### Candidates from crystals that contain carbon with a prescribed Debye temperature

This section describes a search among 16 crystals that contain carbon for a Debye temperature of 535.35 K (tolerance 20.00 K). Candidates were calculated sequentially with SevenNet-l3i5 in SevenNet.

The table below gives the volume per atom of each candidate, taken from earlier calculations.

| candidate | structure | volume per atom (Å³) |
|---|---|---|
| Hf2TiC2N | P-3m1 | 11.6 |
| Nb2AlCN2 | I4mm | 10.5 |
| Ta3Mo3C2N | P3 | 13.2 |
| ZrMo3CN3 | P3m1 | 10.8 |
| TiNbSiC | R3m | 13.5 |
| Hf4V2C3N3 | Pm | 11.1 |
| Al2Mo4CN | P-3m1 | 13.3 |
| ZrSi2Ge2C | Imm2 | 18.8 |
| Zr2CO | R-3m | 12.9 |
| HfTiNb2C4 | C2/m | 11.4 |
| Zr3C2 | R-3c | 15.7 |
| Nb2WCN2 | P-6m2 | 11.1 |
| AlInFe6C2 | Fm-3m | 11.0 |
| Cr2Mo2C3 | C2/m | 10.9 |
| BaCNClO | P2_1/m | 20.3 |
| HfMoC | P3m1 | 14.3 |

Among crystals that contain carbon, a larger volume per atom has in earlier results mostly gone with a lower Debye temperature. The selection of candidates was guided accordingly. The calculation for BaCNClO, the first candidate, gives 239.85 K. Since the result is too low, a candidate with a smaller volume per atom was selected, namely Al2Mo4CN (13.3 Å³), which gives 397.82 K. Being below the target, this result points to a smaller volume per atom. Nb2AlCN2, with 10.5 Å³, was therefore calculated next and gives 626.96 K. The last two results, connected by a straight line, point to a volume per atom of around 11.6 Å³. Of those remaining, Hf2TiC2N lies nearest at 11.6 Å³ and yields 547.59 K. This crystal is therefore the one sought, and the search ends here.